# Tuning the minimum optical phonon frequency of CaC2 (I4/mmm) by varying the pressure

For CaC2 (I4/mmm), which pressure gives a minimum optical phonon frequency of 299.1 cm⁻¹, to within 3.0 cm⁻¹? Calculations with PBEsol, run in VASP, will tell us. The set of available settings is limited to 0, 2, 4, 6 and 8 GPa.

We start at 0 GPa, which gives 233.7 cm⁻¹. At the extreme setting the value is too low. With no setting further out to try, the search has to continue on the opposite side, and 2 GPa is the next candidate. Its result is 252.7 cm⁻¹. From a straight line through the two most recent points, the target lies near 6.9 GPa. At 6 GPa, the nearest available setting, the result is 284.2 cm⁻¹. A straight line through the last two runs reaches the target at about 7.9 GPa. The nearest available setting is 8 GPa, which gives 298.0 cm⁻¹. The target of 299.1 cm⁻¹ is met within the tolerance, and the search ends here.